# Finding the biaxial strain in the (001) plane that gives NaBiBr2F2 (P4mm) a desired minimum direct gap

We want to find the biaxial strain in the (001) plane at which NaBiBr2F2 (P4mm) has a minimum direct gap of 1.675 eV, to within 0.020 eV, using PBE calculations in GPAW. Calculations are available only at the following settings: -1, 0, +1 and +2 %.

At +1 %, the first run gives 1.637 eV.

Since the result is too low and one point says nothing about the trend, we add a run at +2 %. It gives 1.718 eV. The search ends without a match. The target of 1.675 eV lies between the results for +1 % and +2 %, two neighbouring settings, yet neither is close enough. Of the two, +1 % comes nearest, with 1.637 eV. Interpolating linearly between them places the target at roughly +1.5 %.